# Finding the pressure that gives Ta3NbO10 (Amm2) a chosen maximum zone-centre phonon frequency without LO shift

We look for the pressure at which the maximum zone-centre phonon frequency without LO shift of Ta3NbO10 (Amm2) reaches 1035.5 cm⁻¹ within 2.0 cm⁻¹, and answer this with PBEsol calculations in the unnamed code. The available settings are 0, 1.5, 3 and 4.5 GPa, and no others.

A first calculation at 3 GPa gives 1025.3 cm⁻¹.
The value is too low. With only one run we cannot tell the direction, so we try 0 GPa as well and obtain 1004.2 cm⁻¹.
A straight line through the last two runs reaches the target at about 4.5 GPa. The nearest available setting is 4.5 GPa, and it gives 1035.0 cm⁻¹.
The value falls within the tolerance, and the search concludes here.